# Which of the crystals that contain iron has the formation energy we want

Among 9 crystals that contain iron, we want the one that reaches a formation energy of −2.844 eV/atom, within 0.070 eV/atom. We compute the formation energy with r2SCAN in the unnamed code, one crystal after another.

For each candidate, the mean atomic mass is already known. Here it is:

```
candidate           mean atomic mass (u)
FeRu2Pb (Heusler)                 116.30
La2TiFeS6 (Fm-3m)                  57.39
TaFeRu2 (Heusler)                 109.73
FeCo3Ni3 (R3m)                     58.39
Ba2NbFeO6 (P4/mmm)                 51.94
FeTe (NiAs type)                   91.72
HfFePd6 (P4/mmm)                  109.11
TiFe2Sn (Heusler)                  69.57
Fe2CoPb (F-43m)                    94.46
```

For crystals that contain iron, earlier results tell us something useful: when the mean atomic mass is higher, the formation energy is mostly higher too. So we let the mean atomic mass steer the search.

We begin with FeCo3Ni3 and get 0.005 eV/atom. That is too high, so we pick a crystal with a lower mean atomic mass: Ba2NbFeO6, at 51.94 u, which gives −2.815 eV/atom. With −2.815 eV/atom, Ba2NbFeO6 meets the target of −2.844 eV/atom, and we stop.